**The biaxial strain in the (001) plane at which In3Se2S (Cm) reaches the target volume per atom**

The aim is to find the biaxial strain in the (001) plane at which In3Se2S (Cm) has a volume per atom of 29.665 Å³, to within 0.100 Å³. Each run uses SevenNet-0+D3(BJ) in SevenNet 0.13.0. Only the settings -3, -1.5, 0, +1.5 and +3 % can be computed.

Run one is made at 0 % and gives 28.492 Å³.

The value so far is too low. Since stretching a crystal usually gives it more volume, the next setting is +1.5 %. It gives 29.086 Å³.

A straight line through the last two runs reaches the target at about +3.0 %. The nearest available setting is +3 %, which gives 29.641 Å³.

This is within the tolerance, and the search ends.

For reference, the runs are tabulated below in the sequence in which they were carried out.

| strain (%) | volume per atom (Å³) |
|---|---|
| 0 | 28.492 |
| 1.5 | 29.086 |
| 3 | 29.641 |